We now seek, among 11 crystals of four elements, a crystal with a density of 5.8 g/cm³, allowing 0.2 g/cm³. The density is obtained with r2SCAN in GPAW 26.7.0 for one candidate after another. For every candidate the mean atomic mass is already known, and the table below lists it.

```json
[
  {"candidate": "SrSnB2O6", "structure": "R-3", "mean atomic mass (u)": 32.4},
  {"candidate": "ZnPbTeS", "structure": "R3m", "mean atomic mass (u)": 108.1},
  {"candidate": "Si4GeSn2C5", "structure": "Cm", "mean atomic mass (u)": 40.2},
  {"candidate": "YTaNi2Sn2", "structure": "R3m", "mean atomic mass (u)": 104.1},
  {"candidate": "HfNbCr2Mo4", "structure": "P4/mmm", "mean atomic mass (u)": 94.9},
  {"candidate": "NaSc2FeO6", "structure": "R-3", "mean atomic mass (u)": 26.5},
  {"candidate": "NaSeCN", "structure": "R3m", "mean atomic mass (u)": 32.0},
  {"candidate": "Sr2ZrTiO6", "structure": "P4/mmm", "mean atomic mass (u)": 41.0},
  {"candidate": "Al3CuAs2S2", "structure": "P-4m2", "mean atomic mass (u)": 44.8},
  {"candidate": "Cu2HgSiO4", "structure": "Pmn2_1", "mean atomic mass (u)": 52.5},
  {"candidate": "Sr2CaWO6", "structure": "I4/m", "mean atomic mass (u)": 49.5}
]
```

For crystals of four elements, previous results indicate that the mean atomic mass and the density tend to rise together, those with a higher mean atomic mass mostly having a higher density. We use this to pick candidates. The search starts with Al3CuAs2S2. Its density is 3.6 g/cm³. To bring the value up, we move to a higher mean atomic mass and take Cu2HgSiO4, at 52.5 u. The calculation gives 7.2 g/cm³. A straight line through the last two points meets the target at a mean atomic mass of about 49.5 u. The nearest candidate left, Sr2CaWO6 with 49.5 u, gives 5.9 g/cm³. The result meets the target of 5.8 g/cm³ within the tolerance, and this crystal is the one sought.